## Matching a wanted maximum atomic spin moment in AlCoCuAg (I-4m2) by changing the biaxial strain in the (001) plane

The task is to find the biaxial strain in the (001) plane at which AlCoCuAg (I-4m2) has a maximum atomic spin moment of 0.90 μB, within 0.01 μB. I use PBEsol calculations in SIESTA for it. The available runs cover -2, -1, 0, +1 and +2 %, with nothing in between.

At 0 %, the first run comes out at 0.99 μB. That is too high, and one run does not tell me which way to go, so I make a second run at -2 %. It gives 0.90 μB. It falls within the tolerance, which ends the search after two runs.